**A target density of states near the Fermi level among crystals of space group P4mm that contain fluorine**

Using PBE+D3(BJ) in VASP 6.6.1, we calculate the density of states near the Fermi level of 8 crystals of space group P4mm that contain fluorine one by one until a value of 0.22 states/eV per atom, within 0.01 states/eV per atom, turns up. Earlier calculations give the following values of volume per atom for the candidates:

| candidate | volume per atom (Å³) |
|---|---|
| CuSbI2F2 | 22.38 |
| GaCuCl2F2 | 15.97 |
| AuSbBr2F2 | 21.44 |
| InCuCl2F2 | 16.90 |
| CuSbCl2F2 | 17.80 |
| AgSbBr2F2 | 21.13 |
| CuSbBr2F2 | 19.72 |
| ScCuBr2F2 | 18.50 |

Among crystals of space group P4mm that contain fluorine, a larger volume per atom has mostly gone with a lower density of states near the Fermi level in earlier results, and this guides which candidate we try.

For AgSbBr2F2, the first crystal calculated, the density of states near the Fermi level is 0.09 states/eV per atom. Because the result is too low, GaCuCl2F2 is calculated next. Its volume per atom of 15.97 Å³ is smaller, and it yields 0.22 states/eV per atom. The result is close enough to 0.22 states/eV per atom, so we have found the crystal we were after.